The search covers 12 crystals of space group P3m1 that contain boron and stops at one whose Debye temperature is 454.1 K, within 20.0 K. Calculations use PET-MAD-S 1.6 in UPET, one candidate per run.

For all candidates, the mean atomic mass is known beforehand:

```
candidate	mean atomic mass (u)
GaBSbP	58.32
Ga2BSb3	85.92
GaBBi2	124.62
Al3B3Sb5P	62.76
B4Sb2AsP	49.08
Al2InBAs4	59.91
B3AsPN	25.39
TiNbB	50.53
InBAsP	57.88
Al5BP2N4	21.97
Al2BAsP2	33.61
GaB2SbAs2	60.49
```

In crystals of space group P3m1 that contain boron, the Debye temperature is mostly lower when the mean atomic mass is higher, as earlier results show. The search uses this trend to pick candidates.

1. The first run, for Ga2BSb3, yields a Debye temperature of 291.7 K.
2. The result is too low, so the next candidate has a lower mean atomic mass: GaB2SbAs2, with 60.49 u. It gives 441.2 K.

The result is close enough to the target, and the search stops at this crystal.